The goal is the biaxial strain in the (010) plane that brings the in-plane stress of AlGa2P3 (C222) to -2.14 GPa, within 0.40 GPa. We calculate with PET-OMAD-S in UPET. For this question, the data set offers runs at -3, -1.5, +1.5 and +3 % and nowhere else.

Starting at -3 %, the calculation gives -3.95 GPa. The current value is too low, and more stretching needs more tensile stress. The search therefore continues with +1.5 %, where it finds 1.72 GPa. A straight line through the two latest runs hits the target at roughly -1.6 %. At -1.5 %, the nearest available setting, the result is -1.88 GPa. That matches the target of -2.14 GPa within the tolerance, and the search ends after three runs.

This table collects the runs described so far and keeps their order of execution.

| strain (%) | in-plane stress (GPa) |
|---|---|
| -3 | -3.95 |
| 1.5 | 1.72 |
| -1.5 | -1.88 |